The task was to find, by calculation with PET-OMAD-S in UPET, the pressure at which Al3GaAu2 (Pmmm) has a volume per atom of 18.6 Å³ within 0.1 Å³. I should say that runs are possible at 0, 3, 6 and 9 GPa and at nothing in between.

I started at 3 GPa, which gave 18.1 Å³. The value so far is too low. Since pressure lowers the volume per atom, the next setting belongs on the side that corrects this, so I tried 0 GPa, which gives 18.7 Å³. With 18.7 Å³ at 0 GPa, the target is met. In all, this took two runs.